The task is to find, among 16 crystals that contain nitrogen, one whose density equals 6.6 g/cm³ within 0.2 g/cm³. Each candidate is calculated in turn with UPET 0.3.1 at the PET-OMAD-S+D3(BJ) level. Each candidate is listed with its mean atomic mass, which is known beforehand.

| candidate | structure | mean atomic mass (u) |
|---|---|---|
| Zr2SiN4 | I-42d | 38 |
| Mg5ZnAl4N8 | P1 | 23 |
| GaN | wurtzite | 42 |
| YInN2 | R-3m | 58 |
| Al2BN3 | Cmc2_1 | 18 |
| YScIn2N4 | R-3m | 52 |
| Ge5SnN8 | Pm | 42 |
| GaAlN2 | R-3m | 31 |
| GaInN2 | Pmc2_1 | 53 |
| TaNO | C2/m | 70 |
| Y2Sc4GaInN8 | Pm | 41 |
| Y2Sc3Al2N7 | R3m | 33 |
| AlGa6InN8 | Pm | 42 |
| Zn2GeSnN4 | Pc | 47 |
| AlB5N6 | Amm2 | 14 |
| PNO | Cc | 20 |

For crystals that contain nitrogen, a higher density has mostly been found together with a higher mean atomic mass in earlier results, and candidates are chosen on this basis. The search is begun with Y2Sc4GaInN8, for which 5.9 g/cm³ is obtained. As the value lies below the target, Zn2GeSnN4 is selected, having a higher mean atomic mass of 47 u. It gives 6.5 g/cm³. This crystal is accordingly taken as the one that was looked for, and no further crystals are examined.